Task: find the biaxial strain in the (001) plane at which GaInH6N2F6 (Cm) has a volume per atom of 10.08 Å³ (tolerance 0.02 Å³). Method: r2SCAN, in VASP. Given: calculations can be carried out at -2, -1, 0, +1 and +2 % and at no intermediate or further setting.

First run, at 0 %: 9.87 Å³. It is known that stretching a crystal usually gives it more volume. With the value too low, the search moves to +1 %, which gives 9.98 Å³. Estimate (straight line, last two runs): +1.9 %. Available setting closest to it: +2 %, with 10.09 Å³. This is close enough to the target, and the search ends here after three runs.